Calculations with PET-OMat-S, performed in UPET 0.3.1, are used to determine the share of P replaced by As at which Y3ZnTlP4 (P-43m) attains a volume per atom of 31.612 Å³, to within 0.100 Å³. The set of settings at which calculations were possible is limited to 0, 25, 50, 75 and 100 %.

Calculated at 0 %, the value is 30.445 Å³. A value that is too low at an extreme setting leaves only one direction open. Accordingly, 25 % was examined next, and it gave 31.007 Å³. Drawing a straight line through the two most recent results suggests about 52 %. The run is therefore made at 50 %, the nearest available setting, and yields 31.637 Å³. The result at 50 %, 31.637 Å³, satisfies the target, so 50 % is taken as the answer.